## The biaxial strain in the (0001) plane required for a chosen effective electron mass in MoSeS (R3m)

The effective electron mass of MoSeS (R3m) depends on the biaxial strain in the (0001) plane. We seek the setting that gives 0.612 mₑ, within 0.006 mₑ, using calculations with PBE+D3(BJ) in GPAW. The search is restricted to the settings at which runs can be performed, namely -2, -1, 0 and +1 %.

The first run, at 0 %, gives 0.567 mₑ. Because the value is too low and its dependence on the setting is not yet known, a second run follows at −1 %. It gives 0.526 mₑ.

From a linear estimate based on the last two runs, the target should be reached at about +1.1 %. The run at +1 %, the nearest possible setting, gives 0.614 mₑ. The result therefore meets the target within the tolerance. In total, three runs were needed.